Looking for the biaxial strain in the (0001) plane that gives NbWSe3S (P3m1) the wanted density of states near the Fermi level

Goal for NbWSe3S (P3m1): find the biaxial strain in the (0001) plane at which its density of states near the Fermi level reaches 0.544 states/eV per atom, within 0.005 states/eV per atom. We calculate this with PBE in CP2K. Structures come from an earlier relaxation with PBE+D3(BJ). The available settings are limited to -3, -2, -1 and 0 %, and the answer must be sought among these.

Run 1 at 0 % gives 0.453 states/eV per atom. Since the first run already used an extreme setting and its value was too low, the search can only move one way. -2 % is next and gives 0.495 states/eV per atom. The last step helped but didn't reach the target. Next, -3 %, with 0.543 states/eV per atom. This falls within the tolerance of the target, and the search ends after three runs.